**Search over the share of Sb replaced by As for a target formation energy of Al3GaIn2Sb6 (Cm)**

To locate the share of Sb replaced by As giving a formation energy of -0.509 eV/atom (within 0.010 eV/atom) for Al3GaIn2Sb6 (Cm), a series of r2SCAN calculations was run in VASP 6.6.1. The grid of settings comprised 0, 16.7, 66.7, 83.3 and 100 % only.

Starting at 16.7 %, we obtained -0.273 eV/atom. The value was too high. To establish which way to proceed, a second run was carried out at 83.3 %, with the result -0.445 eV/atom. The change was in the right direction but insufficient. Continuing to 100 % gave -0.504 eV/atom. This lay close enough to the target of -0.509 eV/atom, and the search stopped after three runs.